Screening crystals of space group Cm that contain nitrogen for a target maximum zone-centre phonon frequency without LO shift

Using PET-OMat-S in UPET, we calculate the maximum zone-centre phonon frequency without LO shift of one candidate after another from 15 crystals of space group Cm that contain nitrogen until one comes within 20 cm⁻¹ of 546 cm⁻¹. Previous calculations provide the mean nearest-neighbour distance of each candidate, and the table below gathers them together.

| candidate | mean nearest-neighbour distance (Å) |
|---|---|
| Al5Ga3As5N3 | 2.166 |
| Ta3NbN4O4 | 1.965 |
| Ta5NbC2N4 | 2.110 |
| CrW2MoN4 | 2.113 |
| Ta5WC2N4 | 2.085 |
| Al6SbN5 | 1.958 |
| Y2Sc2AlN5 | 2.157 |
| W5Mo3N8 | 2.180 |
| CaGaTlN2 | 2.229 |
| YSc2Ga3N6 | 2.079 |
| AlGa3In2N6 | 1.978 |
| YInN2 | 2.363 |
| Sc2Ga3BN6 | 1.861 |
| Y3Sc4N7 | 2.279 |
| ZrHf2TiN4 | 2.220 |

The choice is guided by earlier results for crystals of space group Cm that contain nitrogen, in which those with a larger mean nearest-neighbour distance mostly have a lower maximum zone-centre phonon frequency without LO shift.

1. First, AlGa3In2N6 is calculated, giving 692 cm⁻¹.
2. As the result lies above the target, the next choice is Ta5NbC2N4, with a larger mean nearest-neighbour distance of 2.110 Å. It gives 754 cm⁻¹.
3. This goes against the rule of thumb: Ta5NbC2N4 lies further from the target than before. Mean nearest-neighbour distance is therefore not all that matters, and we carry on. Since the value exceeds the target, the next candidate should have a larger mean nearest-neighbour distance. This is YInN2, at 2.363 Å, which yields 546 cm⁻¹.

The result fits the target, so this is the crystal in question. In all, three runs were made.